**Determination of the pressure at which RbI (rock salt) attains a specified lattice parameter a**

Calculations with r2SCAN, carried out in VASP 6.6.1, were used to determine the pressure at which the lattice parameter a of RbI (rock salt) equals 6.845 Å within 0.030 Å. Calculations are available only at the following settings: 0, 1.5, 3 and 4.5 GPa.

The search begins at 0 GPa, where the result is 7.404 Å. As pressure usually shortens the lattice parameters, and the value obtained so far was too high, the search continued with 3 GPa. The result was 6.985 Å. On a straight line through the last two results, the target lies at approximately 4.0 GPa. At 4.5 GPa, the closest available setting, the value is 6.861 Å. This value lies within the tolerance of the target, and the search stops after three runs.